## Crystals of four elements: picking a crystal by its estimated Vickers hardness

We search 10 crystals of four elements for an estimated Vickers hardness of 4.75 GPa within 0.20 GPa, computing one candidate at a time with PBEsol in the unnamed plane-wave code.

The table below lists the formation energy of each candidate, taken from earlier calculations.

| candidate | structure | formation energy (eV/atom) |
|---|---|---|
| Al2Ga3InSb6 | Cm | -0.106 |
| Al4SbAsP2 | Cm | -0.392 |
| AlGa3In2N6 | P1 | -0.527 |
| Al2BSb2As | Cm | 0.030 |
| AlInBAs3 | Cm | -0.073 |
| AlGa2InSb4 | P3m1 | -0.080 |
| Al2Ga4P5N | C2 | -0.462 |
| Ga2In4As3P3 | P3m1 | -0.222 |
| In7Sb2As4P | R3m | -0.132 |
| Al3BAsP3 | Pmm2 | -0.301 |

The choice follows a trend from earlier results for crystals of four elements. Where the formation energy is higher, the estimated Vickers hardness is mostly lower.

Al3BAsP3 comes first, with an estimated Vickers hardness of 7.72 GPa.

Too high, so you choose Al2Ga3InSb6, whose formation energy is higher at -0.106 eV/atom. The calculation gives 4.18 GPa.

A straight line through the last two results puts the target at a formation energy of about -0.137 eV/atom. Of the candidates left, In7Sb2As4P comes nearest with -0.132 eV/atom, and it gives 3.53 GPa.

With In7Sb2As4P, the value moves the wrong way. The formation energy does not tell the whole story, so you keep searching. Since the value falls short of the target, Ga2In4As3P3 comes next, with a lower formation energy of -0.222 eV/atom. It gives 4.83 GPa.

The value is close enough to 4.75 GPa, so this crystal is the answer.